Task: find, among 15 crystals that contain phosphorus, a crystal whose shear modulus is 41.17 GPa (tolerance 0.90 GPa). Method: SevenNet-0, program: SevenNet, one candidate per run. Previous calculations provide the formation energy of all candidates. They are collected in the following table.

```
candidate	structure	formation energy (eV/atom)
LaY4P5	R-3m	-1.62
GaBP2	R3m	-0.18
Ga5SbP2N2	R3m	-0.09
CaAgP	P-62m	-0.76
InBP2	P-4m2	-0.03
Al3As2P	Imm2	-0.55
Al6SbAs4P	Cm	-0.45
Ga6AsP5	R3	-0.41
Ga6P5N	C222	-0.32
TaNb2P3	P-3m1	-0.86
Li3LaAsP	P3m1	-1.02
In6AsP5	P-4m2	-0.22
GaIn6P7	R3m	-0.23
In3SbAsP	Cm	-0.17
Al2AsP	P3m1	-0.57
```

For crystals that contain phosphorus, earlier results indicate that the shear modulus is mostly lower where the formation energy is higher. The choice of candidates follows this trend.

1. First candidate: Ga5SbP2N2, with 15.53 GPa.
2. To raise the result, LaY4P5 is taken next, with a lower formation energy of -1.62 eV/atom. It gives 41.46 GPa.

This crystal meets the target 41.17 GPa within the tolerance, so it is the one sought. The search ends after two runs.